The task is to find, among 14 crystals of space group Cmmm that contain oxygen, one with a volume per atom of 8.8 Å³, within 0.1 Å³. Candidates are calculated one by one with PBEsol+U in VASP. Each candidate's mean atomic mass is already available. The table shows it:

```json
[
  {"candidate": "TaNbO4", "mean atomic mass (u)": 56.31},
  {"candidate": "HfSn3O8", "mean atomic mass (u)": 55.22},
  {"candidate": "HfSnO4", "mean atomic mass (u)": 60.20},
  {"candidate": "NbMoO4", "mean atomic mass (u)": 42.14},
  {"candidate": "SiGeO4", "mean atomic mass (u)": 27.45},
  {"candidate": "Zr3HfO8", "mean atomic mass (u)": 48.35},
  {"candidate": "VSnO4", "mean atomic mass (u)": 38.94},
  {"candidate": "LaWO4", "mean atomic mass (u)": 64.46},
  {"candidate": "HfTi3O8", "mean atomic mass (u)": 37.51},
  {"candidate": "ScWO4", "mean atomic mass (u)": 48.80},
  {"candidate": "LuWO4", "mean atomic mass (u)": 70.47},
  {"candidate": "GeSnO4", "mean atomic mass (u)": 42.56},
  {"candidate": "VRuO4", "mean atomic mass (u)": 36.00},
  {"candidate": "TiGeO4", "mean atomic mass (u)": 30.75}
]
```

We rely on a trend seen in crystals of space group Cmmm that contain oxygen. There, the volume per atom is mostly larger when the mean atomic mass is higher. The trend applies only to crystals of space group Cmmm that contain oxygen. VSnO4 is calculated first and gives 11.1 Å³. Above target. We move to a lower mean atomic mass and calculate TiGeO4, at 30.75 u. This gives 10.2 Å³. Since the result is too high, the next choice is SiGeO4, with a lower mean atomic mass of 27.45 u. The calculation gives 8.7 Å³. SiGeO4 meets the target with 8.7 Å³. That took three runs.